Finding the biaxial strain in the (0001) plane at which TlBiSe2 (R-3m) reaches a wanted mean nearest-neighbour distance

Question: for which biaxial strain in the (0001) plane is the mean nearest-neighbour distance of TlBiSe2 (R-3m) equal to 3.0295 Å, within 0.0020 Å? I settle it with calculations at the PBEsol level in CP2K 2026.2. The settings available to me are -2.4, -1.2, 0, +1.2 and +2.4 %, and nothing in between.

A first run at 0 % yields 3.0391 Å. So far the value is too high. From physics, stretching a crystal usually moves its atoms apart. I therefore continue with -1.2 %, and the result is 3.0293 Å. With this I have met the target of 3.0295 Å after two runs.